At which pressure does the minimum direct gap of CaSnB2O6 (R-3) come to 4.39 eV, within 0.03 eV? This is answered by PBEsol calculations carried out in ABINIT 10.8.3. The settings available for runs are limited to 0, 3, 6 and 12 GPa.

Starting at 12 GPa, the result is 4.78 eV. The opening run at the outermost setting gave too high a value. The search was accordingly continued on the only side left, with 6 GPa, for which 4.51 eV was obtained. A straight line through the last two runs reaches the target at about 3.3 GPa. The nearest available setting is 3 GPa, which gives 4.37 eV. With this, 4.39 eV is matched within the tolerance after three runs, and the search is closed.

The table below gives every run described above, in the sequence in which the runs were carried out.

```
pressure (GPa)	minimum direct gap (eV)
12	4.78
6	4.51
3	4.37
```